A search was undertaken among 11 crystals of space group P4/nmm that contain nitrogen for a density of 12.51 g/cm³, within 0.30 g/cm³. Candidates are treated individually, with PBEsol in the unnamed code. The search can draw on the mean atomic mass, which is known for each candidate and listed below.

| candidate | mean atomic mass (u) |
|---|---|
| TaCrN | 82.3 |
| La2BiN | 125.2 |
| TaVN | 82.0 |
| LaNiBN | 55.6 |
| ZrHfN2 | 74.4 |
| HfTaN | 124.5 |
| ZrTaN | 95.4 |
| TiTaN | 80.9 |
| ZrMoN2 | 53.8 |
| RuWN | 99.6 |
| TaNbN | 96.0 |

The choice among the candidates draws on earlier results for crystals of space group P4/nmm that contain nitrogen, in which those with a higher mean atomic mass mostly also have a higher density.

The search started from TiTaN, for which the calculated density is 10.82 g/cm³.

The result lies below the target. Accordingly, TaNbN was selected, whose mean atomic mass of 96.0 u is higher. Its calculation yielded 12.40 g/cm³.

The result matches the target of 12.51 g/cm³, so this is the crystal that was looked for.